# Finding a crystal of the desired maximum atomic spin moment among crystals that contain chlorine

Calculations with r2SCAN+rVV10 in VASP were made one candidate at a time to find which of 13 crystals that contain chlorine had a maximum atomic spin moment of 0.977 μB, with a tolerance of 0.100 μB. The table below lists the mean nearest-neighbour distance of the candidates, taken from earlier calculations.

```
candidate  structure  mean nearest-neighbour distance (Å)
Re2Cl5O4          P1                               1.9599
CuCl2           C2/m                               2.2798
CoCl2           R-3m                               2.4257
CoCl2       fluorite                               2.6311
MnCl3            R-3                               2.3758
FeCl2      CdI2 type                               2.4496
Re2S4Cl5          P1                               2.1760
NiIClO8           R3                               1.6431
NiCl2           R-3m                               2.3868
CrCl3            R-3                               2.3432
FeCl2           C2/m                               2.4536
Re2Se4Cl5         P1                               2.2494
CoCl2      CdI2 type                               2.4258
```

In choosing among the candidates, use was made of earlier results for crystals that contain chlorine: those with a larger mean nearest-neighbour distance had mostly shown a larger maximum atomic spin moment. Starting with NiCl2, the calculation gave 1.563 μB. The value lay above the target. The next candidate therefore had a smaller mean nearest-neighbour distance: Re2Se4Cl5, with 2.2494 Å, which gave 0.936 μB. It was thus the crystal that had been looked for, with a result matching the target of 0.977 μB.